At which pressure does the volume per atom of LiZnAuSn (F-43m) reach 16.62 Å³, within 0.05 Å³? Calculations with PBEsol in GPAW 26.7.0 answer this. The available runs use 0, 1.5, 3, 4.5 and 6 GPa, and nothing lies in between.

The first run, at 0 GPa, gives 17.18 Å³.

The current result is too high. Since pressure lowers the volume per atom, the next run moves to 1.5 GPa, which gives 16.87 Å³.

A linear estimate gives about 2.7 GPa. Since 3 GPa is the nearest available setting, we run it and get 16.60 Å³.

That is close enough to the target of 16.62 Å³, and the search ends here.

The table lists each of these runs in turn, from first to last.

```
pressure (GPa)	volume per atom (Å³)
0	17.18
1.5	16.87
3	16.60
```